Identifying a crystal with a specified elastic constant C13 among crystals that contain cadmium

The question is which of 10 crystals that contain cadmium has an elastic constant C13 within 3.00 GPa of 80.60 GPa. PBEsol calculations in GPAW 26.7.0 are done for one candidate at a time. From earlier calculations, the volume per atom of each candidate is known. The values are given in the following table.

\begin{tabular}{lr}
\hline
candidate & volume per atom (Å³) \\
\hline
CdSnO3 (R3c) & 12.361 \\
Mg2CdTe2Se (P3m1) & 31.011 \\
MgZnCd2Te4 (P3m1) & 32.246 \\
Li2CdSiS4 (I-42m) & 20.286 \\
Cd6TeSe3S2 (P3m1) & 27.747 \\
CdO (wurtzite) & 16.046 \\
Cd2PI (P3m1) & 30.827 \\
CdCS3 (R-3c) & 19.486 \\
ZnCdSe2 (R3m) & 25.090 \\
BeCd2Se3 (I-4m2) & 23.912 \\
\hline
\end{tabular}

For crystals that contain cadmium, earlier results indicate that the elastic constant C13 is mostly lower when the volume per atom is larger. This rule guided the next choice.

For the first candidate, ZnCdSe2, the result is 39.38 GPa. The value is under the target. Next is CdO, whose volume per atom is smaller, at 16.046 Å³. The result is 92.61 GPa. A straight line through the last two results puts the target at a volume per atom of about 18.087 Å³. Of the candidates left, CdCS3 comes nearest, with 19.486 Å³, and it gives 41.29 GPa. Based on the results and the rule used to guide the search, the crystal sought should have a volume per atom between 16.046 Å³ and 19.486 Å³. None of the remaining candidates falls within these limits, so the search was stopped. The nearest value came from CdO (92.61 GPa).